### Tuning the minimum direct gap of Ge4Se3S (Pm) through the pressure

Our question concerns Ge4Se3S (Pm): what pressure brings its minimum direct gap to 1.198 eV, give or take 0.020 eV? To find out, we run r2SCAN calculations in GPAW 26.7.0. The crystal structures used here had been relaxed beforehand with rev-vdW-DF2. The set of possible settings is fixed: runs can be made at 0, 2, 4 and 6 GPa, but not at any other value.

Our first run is at 4 GPa, and it comes out at 0.957 eV. That is below the target, but one point is not enough to know in which direction to move. A second run at 0 GPa gives 1.190 eV. Since the value now falls within the tolerance, no further runs are needed, and the search finishes after two runs.